Which of 9 crystals of three elements has a band gap of 1.206 eV, within 0.090 eV? The band gap is calculated with PBE+D3(BJ) in CP2K, one candidate at a time. The crystal structures were relaxed beforehand with PBE, a different method from the one used for the values here.

Each candidate's mean atomic mass is known from the start and appears in the following table.

```json
[
  {"candidate": "MgZnO2 (P3m1)", "mean atomic mass (u)": 30.42},
  {"candidate": "Al2Ga2C3 (R-3m)", "mean atomic mass (u)": 32.78},
  {"candidate": "Si5GeN8 (I-4)", "mean atomic mass (u)": 23.22},
  {"candidate": "Ga3AsN2 (I-4m2)", "mean atomic mass (u)": 52.02},
  {"candidate": "Na3Li3Bi2 (P-6m2)", "mean atomic mass (u)": 63.47},
  {"candidate": "B4SbP3 (P-43m)", "mean atomic mass (u)": 32.24},
  {"candidate": "Zn2AuSn2 (Ccc2)", "mean atomic mass (u)": 113.03},
  {"candidate": "InAlN2 (Pmn2_1)", "mean atomic mass (u)": 42.45},
  {"candidate": "Si5PbN8 (I-4)", "mean atomic mass (u)": 32.83}
]
```

For crystals of three elements, previous results suggest a simple guide: where the mean atomic mass is higher, the band gap is mostly smaller. The candidates are picked with this in mind. The search starts with B4SbP3, which gives 0.953 eV. Since the result lies below the target, we turn to a crystal with a lower mean atomic mass. This is Si5GeN8, at 23.22 u, and it gives 3.579 eV. A linear estimate through the last two results gives a mean atomic mass of about 31.37 u. Next is MgZnO2, with 30.42 u, the closest among the remaining candidates. The result is 1.531 eV. No crystal was found. Taken together, the computed values and the search rule indicate that the wanted mean atomic mass lies between 30.42 u and 32.24 u. None of the candidates not yet computed falls there. Of the crystals computed, B4SbP3 came closest, with 0.953 eV.